Using the unnamed code with PBE+D3(BJ), defect formation energy is calculated candidate by candidate to find which of 12 point defects in crystals that contain oxygen reaches 4.192 eV within 0.200 eV. The table below lists the outward shift of the neighbours of each candidate, known from earlier calculations.

```
candidate  crystal structure                                                                defect  mean outward shift of neighbours (Å)
CuSn3O4                 Pmm2                            Sn vacancy (site 2 of 2), cell of 31 atoms                                 0.064
NbWO4                  P-6m2                            O vacancy (next to 3 Nb), cell of 23 atoms                                 0.002
ZnSn3O4                  P-1                     Zn-on-Sn antisite (site 2 of 3), cell of 32 atoms                                 0.055
NiO2                   P-3m1                                          Ni vacancy, cell of 26 atoms                                 0.114
NbI2O                     C2                                           O vacancy, cell of 31 atoms                                 0.198
SnPbO3                  Cmcm                                   Pb-on-Sn antisite, cell of 30 atoms                                 0.091
WMoO4                  P-6m2                                          Mo vacancy, cell of 23 atoms                                 0.091
MgSn5O6                   Cm                             O vacancy (site 2 of 3), cell of 35 atoms                                -0.027
LiHO                  P4/nmm                                          Li vacancy, cell of 47 atoms                                 0.173
WMoS2O2                P-6m2                                          Mo vacancy, cell of 23 atoms                                 0.151
SnO                   P4/nmm  O vacancy, +1.2% biaxial strain in the (001) plane, cell of 31 atoms                                -0.035
Te6Br2O11               Cmcm                             O vacancy (site 1 of 4), cell of 37 atoms                                -0.145
```

Guided by earlier results for point defects in crystals that contain oxygen, in which a larger outward shift of the neighbours mostly accompanies a higher defect formation energy, the search picks candidates accordingly. Starting with the Zn-on-Sn antisite in ZnSn3O4 yields 0.818 eV. Next is the O vacancy in NbI2O, whose outward shift of the neighbours of 0.198 Å is larger. Its result is 5.207 eV. Linear estimation from the latest pair suggests an outward shift of the neighbours near 0.165 Å, so the Li vacancy in LiHO (0.173 Å) is next, yielding 5.110 eV. A smaller outward shift of the neighbours is needed, and the Mo vacancy in WMoS2O2 (0.151 Å) is calculated next, returning 4.161 eV. With this, the crystal sought is found after four runs.